## Searching crystals that contain aluminium for a target volume per atom

Using PBEsol in the unnamed code, the volume per atom was computed candidate by candidate to find, among 12 crystals that contain aluminium, one at 25.7 Å³ within 0.6 Å³. The previously known mean atomic mass of the candidates is tabulated below.

| candidate | mean atomic mass (u) |
|---|---|
| AlIn3N4 (R-3m) | 53.43 |
| AlGa2InSb3As (Cm) | 90.18 |
| MnAl2Si (P6_3/mmc) | 34.25 |
| HfAl2 (I4/mmm) | 77.48 |
| GaAlN2 (C2/m) | 31.18 |
| AlAuS2 (P6_3/mmc) | 72.02 |
| AlAgS2 (P3m1) | 49.74 |
| AlIn2Sb2N (P3m1) | 85.69 |
| AlGaSbP (P222_1) | 62.36 |
| AlRh (CsCl type) | 64.95 |
| Al3Cu2Ag (P4/mmm) | 52.65 |
| ZrAl3 (I4/mmm) | 43.04 |

For crystals that contain aluminium, earlier results indicated that the volume per atom was mostly larger when the mean atomic mass was higher. The choice of candidates followed this trend.

The calculation for AlGaSbP, the first candidate, yielded 24.3 Å³. To raise the result, we selected AlRh, whose mean atomic mass of 64.95 u was higher, and obtained 13.1 Å³. Contrary to the guiding tendency, the result for AlRh moved away from the target. Factors other than the mean atomic mass evidently played a role, and the search continued. Since the value fell short of the target, the next candidate was chosen with a higher mean atomic mass. The calculation for AlIn2Sb2N (85.69 u) yielded 25.5 Å³. This crystal was therefore identified as the one sought, and the search ended after three runs.